The question is which of 8 crystals that contain silver has a formation energy of 0.1060 eV/atom, within 0.0100 eV/atom. The formation energy is calculated one candidate at a time with rSCAN in VASP 6.6.1. Earlier calculations provide one mean nearest-neighbour distance per candidate. The table lists these values.

\begin{tabular}{lrr}
\hline
candidate & structure & mean nearest-neighbour distance (Å) \\
\hline
AlGaAg2O4 & C2/m & 2.0681 \\
Ag6SbPS6 & R3 & 2.3552 \\
Ag6AsPS6 & R3 & 2.3070 \\
In3Ag2Sn & C2/m & 3.0203 \\
AgW3 & R-3m & 2.6554 \\
Cu3Ag & Cmmm & 2.6306 \\
Cd3Ag2Sn & C2/m & 2.9881 \\
Ag3As & P6\_3/mmc & 2.6667 \\
\hline
\end{tabular}

The choice of candidates follows a trend seen in earlier results for crystals that contain silver. In these, a larger mean nearest-neighbour distance usually comes with a higher formation energy.

The first candidate is Ag6AsPS6. Its formation energy comes out as −0.1695 eV/atom.

The result falls short of the target. So we choose Ag6SbPS6, whose mean nearest-neighbour distance is larger at 2.3552 Å. Its result is −0.1887 eV/atom.

For Ag6SbPS6, the result went the wrong way. The mean nearest-neighbour distance alone does not determine the outcome. Because the last result was too low, Cu3Ag, with a larger mean nearest-neighbour distance of 2.6306 Å, was calculated next and gave 0.1108 eV/atom.

This crystal meets the requirement. The search ends after three runs.